For In3Cu4Sn (Pmm2), the strain along [001] under uniaxial stress is sought at which the volume per atom comes to 17.60 Å³, with a tolerance of 0.01 Å³. Each run uses r2SCAN as implemented in VASP. The available runs are restricted to the settings -2.4, -1.2, 0, +1.2 and +2.4 %.

A first calculation at 0 % gives 17.65 Å³. As the current value is too high and stretching a crystal usually gives it more volume, the search moves to −2.4 %. The result there is 17.58 Å³.

A straight line through the last two runs reaches the target at about −1.7 %. The nearest available setting is −1.2 %, which gives 17.60 Å³. This meets the target within the tolerance, and the search is concluded.